Out of 10 crystals of space group P4mm, the goal is one with a longitudinal speed of sound of 4.6 km/s, within 0.1 km/s. Candidates are calculated one after another with PET-OMat-S in UPET 0.3.1. For each candidate the mean atomic mass is already available:

| candidate | mean atomic mass (u) |
|---|---|
| CuAgIrRu | 116.18 |
| MnFe3Co2Pd2 | 69.15 |
| CoNi4Pd2Pt | 87.70 |
| Al3GaFeNi3 | 47.82 |
| Al3PtRhRu | 80.00 |
| CuPtIrRu | 137.98 |
| MnFeCo3Pd3 | 75.86 |
| Fe2Pd3Pt3 | 127.02 |
| Pd2SiGe | 78.39 |
| NbGaRhRu | 91.65 |

Looking at earlier results for crystals of space group P4mm, the ones with a higher mean atomic mass mostly show a lower longitudinal speed of sound, so the mean atomic mass serves as a guide in the choice. Starting with MnFe3Co2Pd2, the result is 5.3 km/s. To bring the value down, the next candidate needs a higher mean atomic mass. That is CuAgIrRu, with 116.18 u, which gives 4.6 km/s. CuAgIrRu gives 4.6 km/s, which meets the target of 4.6 km/s, in two runs.